We seek the pressure at which the lattice parameter c of Ge2Sn3C9 (R3m) reaches 63.8122 Å within 0.0200 Å, using calculations with rev-vdW-DF2 in VASP. Computations were restricted to 0, 0.5, 1 and 1.5 GPa.

Starting at 0 GPa, the result is 64.1917 Å. Because pressure usually shortens the lattice parameters, a value that is too high calls for 0.5 GPa. This gives 64.0547 Å. A straight line through the last two runs reaches the target at about 1.39 GPa. The nearest available setting, 1.5 GPa, gives 63.8125 Å. This is within tolerance of the target, and the search ends.